**The pressure needed for a chosen density of states near the Fermi level in ThFe2 (cubic Laves)**

For ThFe2 (cubic Laves), which pressure brings the density of states near the Fermi level to 1.055 states/eV per atom, within 0.005 states/eV per atom? We calculate it with r2SCAN+rVV10, using the unnamed code. The available runs are at 0, 3, 6, 9 and 12 GPa only.

Starting from 0 GPa, we obtain 1.134 states/eV per atom.
The first run used an end of the available range and gave a value above the target. Only settings on one side remain, so 3 GPa is run next. It gives 1.086 states/eV per atom.
Drawing a line through the last two points puts the target near 4.9 GPa. We take 6 GPa, the closest option, and get 1.054 states/eV per atom.
The result matches 1.055 states/eV per atom within the tolerance, which ends the search after three runs.